We search for the biaxial strain in the (0001) plane at which the mean nearest-neighbour distance of VSnSe2S2 (P3m1) equals 2.527 Å within 0.001 Å, using PBE+D3(BJ) in GPAW. Runs can only be done at -1.6, -0.8, 0, +0.8 and +1.6 %. Nothing in between is available.

Starting at -1.6 %, the calculation returns 2.507 Å.

We know that stretching a crystal usually moves its atoms apart. With the value so far too low, the next setting to try is 0 %. It gives 2.521 Å.

From a linear estimate through the last two points, the target lies near +0.69 %. The closest available setting, +0.8 %, yields 2.527 Å.

The target of 2.527 Å is met within the tolerance, and the search finishes after three runs.